Using r2SCAN in VASP, we go through 16 crystals that contain indium one by one, looking for a band gap of 1.09 eV within 0.09 eV. For the structures, we relied on a prior relaxation with PBE. We already have the mean atomic mass for all candidates, as listed below.

```
candidate,mean atomic mass (u)
Al2In3Sb5 (Imm2),100.72
GaInSb2 (R-3m),107.02
Y3Sc2InN6 (Cm),46.29
In3TlAs3P (Amm2),100.57
InNi2Bi (Pmn2_1),110.30
Sc3InN4 (R-3m),38.21
Ga3InGe2S8 (C222),51.84
InAs (zinc blende),94.87
AlGa2InAs4 (R3m),72.62
AlInS3 (R3c),47.60
ScAlIn2O6 (R3),39.76
Ga2In2As3P (R3m),78.10
AlGa2InAs2N2 (P3m1),57.39
Al3Ga2InN6 (Cm),34.94
InAgS2 (I-42d),71.70
ScInO3 (P2/m),41.55
```

Among crystals that contain indium, a higher mean atomic mass has mostly gone with a smaller band gap in earlier results. We use that to guide the choice.

1. The search begins with AlGa2InAs2N2. Its band gap is 0.00 eV.
2. That is too low, so a crystal with a lower mean atomic mass is next: Al3Ga2InN6, whose mean atomic mass is 34.94 u. It gives 2.32 eV.
3. The linear estimate from the last two results is a mean atomic mass of about 46.84 u. We take Y3Sc2InN6, at 46.29 u the nearest one left, and get 1.07 eV.

So this is the one, and no further candidates need checking.